Which of 10 crystals of space group F-43m that contain palladium has an elastic constant C12 of 61 GPa, within 3 GPa? To answer this, the elastic constant C12 was calculated one candidate at a time using PET-OMAD-S in UPET.

The formation energy of each candidate is already known from earlier calculations and is listed in the table below.

```
candidate  formation energy (eV/atom)
Li2AlPd                        −0.509
MgAgPdSn                       −0.421
LiMgCdPd                       −0.454
LiMgPdSn                       −0.618
MgCuPdSn                       −0.405
ScZnAlPd                       −0.687
Li2GaPd                        −0.537
Li2InPd                        −0.492
LiPdRhBi                       −0.316
AgPd2Sn                        −0.285
```

Among crystals of space group F-43m that contain palladium, previous results suggest that when the formation energy is higher, the elastic constant C12 is mostly higher too, so this relation was used to select candidates. The first calculation was done for MgAgPdSn, and the result is 93 GPa. Since the result is too high, I chose a crystal with a lower formation energy next, namely Li2AlPd (−0.509 eV/atom), and it gives 60 GPa. This meets the target of 61 GPa within the tolerance, so the search ends with this crystal after two runs.